A beginner's guide to choosing among crystals of space group P6_3/m by volume per atom

Here we search 15 crystals of space group P6_3/m for one with a volume per atom of 13.89 Å³, with a tolerance of 0.70 Å³. Each step is a PBE calculation in the unnamed plane-wave code for a single candidate.

We already have the mean atomic mass for all the candidates, as listed here.

| candidate | mean atomic mass (u) |
|---|---|
| B3As4 | 47 |
| K3TaO3 | 49 |
| Ge3N4 | 39 |
| Si4C3 | 21 |
| Si3F | 26 |
| Be3Se4 | 49 |
| Ge3P4 | 49 |
| Al6W | 49 |
| Be3Te4 | 77 |
| SiSe3 | 66 |
| InS3 | 53 |
| Si3N4 | 20 |
| LiC3 | 11 |
| NbH3 | 24 |
| Ru3Si | 83 |

For crystals of space group P6_3/m, earlier results suggest that a higher mean atomic mass usually goes with a larger volume per atom. This helps us decide which candidate to try. We start with K3TaO3. The calculation gives 24.59 Å³. Too high. The next candidate should have a lower mean atomic mass, so we take Si3N4, at 20 u, and get 10.63 Å³. A linear estimate from the last two results suggests a mean atomic mass of about 27 u. Among the crystals still left, Si3F is nearest, at 26 u. Its result is 14.21 Å³. This lies within the tolerance, so the search ends with this crystal.